The question is which of 10 crystals of space group Imma has a band gap of 1.92 eV, within 0.10 eV. The band gap is calculated with PBE in CP2K 2026.2, for one candidate at a time. All structures had first been relaxed with PBEsol.

The table below lists the mean atomic mass of each candidate. These values are already known.

| candidate | mean atomic mass (u) |
|---|---|
| WMoN | 97.93 |
| SrZrO3 | 45.37 |
| Si2GeN4 | 26.40 |
| TiSnSe4 | 80.41 |
| ZrHfSi2Se2 | 80.64 |
| LaLuZr2O7 | 55.30 |
| SiPb2N4 | 71.22 |
| WMo | 139.90 |
| BaZrGe2O7 | 44.16 |
| YAlSe3 | 70.56 |

The choice is guided by earlier results. For crystals of space group Imma, those with a higher mean atomic mass mostly show a smaller band gap.

1. SiPb2N4 is the first candidate. Its band gap is 0.00 eV.
2. This lies below the target. A crystal with a lower mean atomic mass is tried next: Si2GeN4, at 26.40 u. The result is 1.91 eV.

So this crystal meets the target of 1.92 eV. The search stops.